We look for the biaxial strain in the (0001) plane at which La2AlFeO6 (R-3) has a density of 7.048 g/cm³. A deviation of up to 0.008 g/cm³ is accepted. Each run is a PBEsol calculation with VASP 6.6.1. Runs can be done at -1, -0.5, 0, +0.5 and +1 % and nowhere else. Any answer has to come from one of these settings.

We start at 0 %. The result is 7.029 g/cm³. The search stands at a value that is too low. It is known that stretching a crystal usually lowers its density. Following that, the next setting is -1 %. It gives 7.116 g/cm³.

The results at -1 % and 0 % bracket the target. We try -0.5 %, which lies in between. The result is 7.071 g/cm³. -0.5 % and 0 % are neighbours among the available settings. Their results bracket the target of 7.048 g/cm³. Neither result is close enough. The better of the two is 0 %, which gives 7.029 g/cm³. On a straight line between them, the target would sit at about -0.23 %.